## Finding the biaxial strain in the (0001) plane that gives WTeSe (P-3m1) a chosen minimum direct gap

For WTeSe (P-3m1), the minimum direct gap should reach 1.156 eV, within 0.020 eV. The biaxial strain in the (0001) plane needed is found with r2SCAN+D3(BJ) in VASP. Calculations are available only at -1, 0, +1 and +2 %.

A first run at 0 % yields 1.387 eV. This is too high, and one run does not show which way to go, so a second run follows at +2 %. It gives 1.168 eV. That is close enough to 1.156 eV. The search needed two runs in all.